**Which of the crystals with the Heusler structure has the wanted lattice parameter a**

Which of 16 crystals with the Heusler structure has a lattice parameter a of 6.4057 Å, to within 0.0700 Å? I answer it with PBEsol in VASP 6.6.1, one candidate after another.

The mean atomic mass is known for all candidates, as listed below.

| candidate | mean atomic mass (u) |
|---|---|
| TlFeCo2 | 94.5 |
| InCo2Ge | 76.3 |
| ZrAlPd2 | 82.8 |
| Mn2AlW | 80.2 |
| LiPd2Bi | 107.2 |
| VMn2Si | 47.2 |
| TaV2W | 116.7 |
| LiIn2Sn | 88.8 |
| MnNi2P | 50.8 |
| VFe2Si | 47.7 |
| LaZnHg2 | 151.4 |
| Co2NiGe | 62.3 |
| Mn2CoRh | 67.9 |
| ScGaPd2 | 81.9 |
| Ni2HgGe | 97.7 |
| Cs2HgTe | 148.5 |

The choice follows a trend from earlier results for crystals with the Heusler structure: a higher mean atomic mass mostly comes with a larger lattice parameter a. InCo2Ge goes first, at 5.9706 Å. That is too low, so I take a crystal with a higher mean atomic mass next: LiIn2Sn, whose mean atomic mass is 88.8 u. It gives 7.2792 Å. From the last two results, a straight line gives about 80.5 u for the mean atomic mass. I take Mn2AlW (80.2 u), the nearest candidate left, and get 5.8355 Å. A linear estimate places the target at a mean atomic mass near 83.6 u. Among the remaining crystals, ZrAlPd2 with 82.8 u is closest. It gives 6.3855 Å. This lies within the tolerance, so the search ends with this crystal after four runs.